We sought the biaxial strain in the (0001) plane at which the density of states near the Fermi level of PtGeSb2Te5 (P3m1) reaches 0.59 states/eV per atom, within 0.01 states/eV per atom, using rev-vdW-DF2 calculations in VASP. Within this study, runs can be made at -1.5, -0.75, 0, +0.75 and +1.5 % and at no other setting.

At 0 %, the initial calculation yields 0.63 states/eV per atom. This is too high. Since one run does not show which direction to take, a second run was made at -0.75 %, giving 0.59 states/eV per atom. Since this result is within the tolerance, no further runs were needed. In total, the search took two runs.